Which of 11 crystals of three elements has a Debye temperature of 325.41 K, within 10.00 K? To answer this, the Debye temperature was calculated for one candidate at a time with MACE-MPA-0 in MACE.

The table that follows gives the mean atomic mass of each candidate, known in advance.

```
candidate     structure  mean atomic mass (u)
W2MoSi6            C222                 70.24
NiPd5Ge3           Amm2                 89.85
Cu3AgRh2             Pm                 84.05
Ir3WO8             Immm                 74.04
NiCu2Ag          P4/mmm                 73.41
Zr3Si3N8             R3                 33.57
Al4GaSb5            R3m                 78.65
FeCoNi6            Pmm2                 58.37
GaBiO3             C2/m                 65.34
InCuPt     half-Heusler                124.48
Bi2TeO6             R-3                 71.28
```

Earlier results for crystals of three elements show that those with a higher mean atomic mass mostly have a lower Debye temperature. This trend guided the choice of candidates.

First in line is NiPd5Ge3, yielding 271.00 K.

Since the value is below the target, the next choice is Cu3AgRh2, whose mean atomic mass is lower at 84.05 u. The result is 325.86 K.

The search thus ends with this crystal, which meets the target within the tolerance.